We want the pressure at which Ga2In2Se3S (P3m1) has a lattice parameter c of 16.04 Å, within 0.03 Å. To find it, runs are made with r2SCAN+D3(BJ) in GPAW 26.7.0. Runs are possible at 0, 0.5, 1 and 2 GPa and at no other settings.

We begin at 0 GPa, which gives 16.37 Å. The current value is too high. It is known that pressure usually shortens the lattice parameters, so the appropriate next step is 0.5 GPa, for which the value is 16.18 Å. A straight line through the last two runs reaches the target at about 0.87 GPa. The nearest available setting is 1 GPa, which gives 16.04 Å. The result falls within the tolerance, so no further runs are needed. In all, three runs were made.